Among 10 crystals with the zinc-blende structure, we look for one with a bulk modulus of 61.8 GPa, to within 3.0 GPa. Each candidate is calculated in turn with PET-MAD-S 1.6, using UPET 0.3.1.

The table below gives the volume per atom of the candidates, as found in earlier calculations.

| candidate | volume per atom (Å³) |
|---|---|
| BAs | 13.691 |
| InBi | 38.406 |
| CuTe | 24.925 |
| BeSe | 17.215 |
| SiSn | 27.393 |
| MgO | 11.904 |
| AlAs | 22.926 |
| ZnSe | 22.728 |
| MgS | 22.700 |
| AlN | 10.435 |

We are guided by earlier results for crystals with the zinc-blende structure, in which those with a larger volume per atom mostly show a lower bulk modulus.

1. Our first choice is AlAs. The result is 68.1 GPa.
2. We are above the target, so we move to a larger volume per atom and take CuTe (24.925 Å³). The result is 63.8 GPa.

So this is the crystal in question, and no further candidates need to be checked.